We look for the share of Ge replaced by Si at which MgCo6Ge6 (P6/mmm) has a formation energy of -0.134 eV/atom. A deviation of up to 0.020 eV/atom is accepted. The calculations use r2SCAN in the unnamed plane-wave code. The only settings that can be computed are 0, 33.3, 66.7, 83.3 and 100 %.

A first calculation at 83.3 % yields -0.294 eV/atom. The first value lies below the target. One run cannot tell which way to move. A second run at 33.3 % gives -0.182 eV/atom. A straight line through the last two runs reaches the target at about 12 %. The nearest available setting is 0 %. It gives -0.095 eV/atom. Settings 0 % and 33.3 % sit next to each other in the range. Their results bracket the target of -0.134 eV/atom. Yet both are outside the tolerance. We report 0 % as the closest, with -0.095 eV/atom. A linear estimate between them gives about 15 %.